We need the biaxial strain in the (001) plane that brings the volume per atom of Ba2ZrTiO6 (P4/mmm) to 13.64 Å³, within 0.02 Å³. Runs are made with rigid-ion Morse in LAMMPS. We can run at -2.25, -1.5, -0.75 and 0 % and at no other setting.

The first run is at 0 %. It gives 13.77 Å³. The value so far is too high. Since stretching a crystal usually gives it more volume, the next setting is −1.5 %. It gives 13.50 Å³. A straight line through the last two runs reaches the target at about −0.72 %. The nearest available setting is −0.75 %. It gives 13.63 Å³. The target was 13.64 Å³. This result is within the tolerance, so the search stops.